# Screening crystals of space group P3m1 by density of states near the Fermi level

There are 13 crystals of space group P3m1 to choose from, and the goal is a density of states near the Fermi level of 0.827 states/eV per atom within 0.030 states/eV per atom. Candidates are calculated in turn with PBEsol in VASP.

Earlier calculations give the volume per atom for every candidate, listed below.

| candidate | volume per atom (Å³) |
|---|---|
| InNi3AuBi | 15.3 |
| AlIn2SbN2 | 17.9 |
| Si7C | 17.5 |
| CoAg | 13.7 |
| Co2SO | 12.1 |
| Ga2InSb2As | 28.6 |
| TaNb3N4 | 12.8 |
| AlIn2Sb2P | 29.6 |
| NbCrRu2N4 | 9.7 |
| LuZnCuAs2 | 18.4 |
| Ti3AlN4 | 11.6 |
| InCuAg2 | 16.9 |
| MgHg2AsP | 21.4 |

The choice follows a trend seen in earlier results for crystals of space group P3m1: those with a larger volume per atom mostly have a lower density of states near the Fermi level. I started with CoAg and got a density of states near the Fermi level of 0.580 states/eV per atom. That is too low, so the next pick has a smaller volume per atom: NbCrRu2N4, with 9.7 Å³. It gives 0.816 states/eV per atom. That result is within the tolerance of the target, so this is the crystal the search was after.